The question is at which share of P replaced by As the lattice parameter c of Ga3P2N (Cmc2_1) reaches 6.032 Å, within 0.008 Å. I answered it with PBEsol calculations in VASP. Keep in mind that runs are only possible at 0, 25, 50, 75 and 100 %, so the answer has to be one of those settings.

First run: 75 %, giving 6.017 Å. Too low. With only one point it isn't clear which way to move, so I tried 100 % next and got 6.055 Å. No setting hits the target here. 75 % and 100 % are neighbours, and 6.032 Å lies between their results, but neither lands within the tolerance. The closest is 75 %, with 6.017 Å. A straight line between the two results reaches 6.032 Å at about 85 %.